Which of 13 crystals of space group I4mm has a maximum zone-centre phonon frequency without LO shift of 179 cm⁻¹, within 20 cm⁻¹? We calculated the maximum zone-centre phonon frequency without LO shift one candidate at a time with PET-MAD-S 1.6 in UPET 0.3.1. Earlier calculations give the volume per atom of each candidate, listed below.

```
candidate    volume per atom (Å³)
ZrMoSe5                      41.1
WSiGe                        14.2
WMoO5                        17.6
Hf2TiC2N                     11.5
ZrHf2C2N                     12.4
GaIn2SbAs2                   23.5
Cs2SnI5Br                    43.7
GeSn4Te3S2                   28.9
BaCu2AsP                     20.0
VMoSe5                       35.3
ScGaInN3                     11.2
Rb2SnI4BrCl                  39.6
SrPd2AsP                     18.8
```

In earlier results for crystals of space group I4mm, the maximum zone-centre phonon frequency without LO shift was mostly lower where the volume per atom was larger. The search uses this as a guide.

The first candidate is VMoSe5, whose maximum zone-centre phonon frequency without LO shift comes out as 287 cm⁻¹.

Too high, so a larger volume per atom was needed next. ZrMoSe5, with a volume per atom of 41.1 Å³, yields 292 cm⁻¹.

The outcome for ZrMoSe5 runs against the rule of thumb, showing that the volume per atom does not account for everything. The search continued. Since the result is too high, we chose Cs2SnI5Br, whose volume per atom is larger at 43.7 Å³, and obtained 183 cm⁻¹.

This lies within the tolerance around the target of 179 cm⁻¹, so this crystal is the one sought, found after three runs.